The task is to find, among 10 crystals that contain titanium, a crystal whose volume per atom is 15.4 Å³ within 0.3 Å³. The calculations use WC in SIESTA 5.4.2. They are done one candidate at a time.

We already know the mean atomic mass of every candidate. It is listed below:

| candidate | structure | mean atomic mass (u) |
|---|---|---|
| TiSiGe | C2/c | 50 |
| TiNbSi4 | P2_1/m | 42 |
| NaTi2BiO6 | P4/mmm | 42 |
| TiNbMoSi6 | P2 | 45 |
| Ti3VO8 | C2/m | 27 |
| TiCoBi | half-Heusler | 105 |
| TiMo | CsCl type | 72 |
| TiVGe2 | Pmm2 | 61 |
| Hf2TiSnO8 | I-42m | 54 |
| Zr2HfTiSe8 | P-42m | 87 |

The trend holds within crystals that contain titanium. Earlier results link a higher mean atomic mass to a larger volume per atom in most cases. So the mean atomic mass guides the choice.

Starting with TiSiGe, we obtain 14.8 Å³. The last result is too low. So the next candidate has a higher mean atomic mass: Hf2TiSnO8, at 54 u. It gives 10.9 Å³. This goes against the rule of thumb: Hf2TiSnO8 lies further from the target. The mean atomic mass alone does not decide the outcome. We go on. We are below the target. We pick a crystal with a higher mean atomic mass. That is Zr2HfTiSe8, with 87 u, and it gives 22.8 Å³. Linear estimate from the last two results: mean atomic mass about 66 u. Closest remaining candidate TiVGe2 (61 u) gives 15.0 Å³. Too low. The next choice is TiMo, whose mean atomic mass is higher, at 72 u. Its result is 15.5 Å³. The target was 15.4 Å³. This crystal meets it, so the search stops here.